**Finding the pressure that gives BaSrO2 (P4/mmm) a target band gap**

For BaSrO2 (P4/mmm), I want the pressure that puts the band gap at 1.759 eV, within 0.020 eV. The runs use PBE in FLEUR MaX-R8.1. The geometries used here had been relaxed with PBEsol in advance. The available settings are 0, 3, 6 and 12 GPa, and I have no runs between them.

My first run is at 0 GPa and yields 2.210 eV. At the extreme setting used first, the computed value is too high. The remaining settings lie on a single side, and 3 GPa is taken next. It gives 2.093 eV. Drawing a straight line through the last two results, I expect the target at about 11.6 GPa. At 12 GPa, the nearest setting, I get 1.762 eV. This falls within the tolerance, so I ended the search.